Goal: find the biaxial strain in the (0001) plane at which the strain normal to the plane of WMoSe2S2 (P-6m2) reaches 0.882 %, within 0.100 %. Calculations with PBE+D3(BJ) in VASP 6.6.1 are used to answer this. Of all possible settings, only -3, -1.5, +1.5 and +3 % can be used in a run.

First run at -3 %: 1.112 %. Because a crystal that is stretched in a plane usually gets thinner across it, a value that is too high means stepping toward +1.5 %. Result: -0.517 %. Bracketed by -3 % and +1.5 %. Next is -1.5 %, which sits between them, with 0.541 %. Outcome: nothing within tolerance. Results for the neighbouring settings -3 % and -1.5 % lie on either side of 0.882 %. -3 % comes closest with 1.112 %, and a straight line between the two reaches the target at about -2.4 %.